At which biaxial strain in its plane does WMoS4 (single layer) have a band gap of 2.31 eV? A deviation of up to 0.02 eV is accepted. The search uses HSEsol calculations run in VASP 6.6.1. The geometries come from a prior relaxation with PBEsol. The set of accessible settings is limited to 0, +0.75, +1.5 and +2.25 %.

The first run is made at 0 %. It gives 2.41 eV. Step one took the extreme setting. The value came out too high. This leaves settings on a single side. +0.75 % is chosen next. The result is 2.31 eV. This lies within the tolerance. The search ends after two runs.